Candidate by candidate, PBE calculations in the unnamed plane-wave code test 11 crystals of space group R-3m for a density within 0.40 g/cm³ of 2.64 g/cm³. The mean atomic mass of every candidate is already known, as the table below lists.

| candidate | mean atomic mass (u) |
|---|---|
| Re | 186 |
| Ga3O2 | 48 |
| Mg5Se | 33 |
| Ga2Sb3 | 101 |
| Ge2SbO3 | 53 |
| Cd5Se | 107 |
| Hf3B4 | 83 |
| RbBr2 | 82 |
| SiC2 | 17 |
| Y3Si2F | 57 |
| K3AlO2 | 29 |

For crystals of space group R-3m, earlier results link the two properties: where the mean atomic mass is higher, the density is mostly higher too. That pattern steers the search.

For Re, the first candidate, the calculation returns 20.39 g/cm³. Since the value lies above the target, we choose K3AlO2 for its lower mean atomic mass, 29 u. Its result is 1.64 g/cm³. Drawing a straight line through the latest two points, we expect the target at a mean atomic mass of about 37 u. Mg5Se, with 33 u, is the nearest choice and returns 2.42 g/cm³. The result meets the target of 2.64 g/cm³, so this crystal is the answer.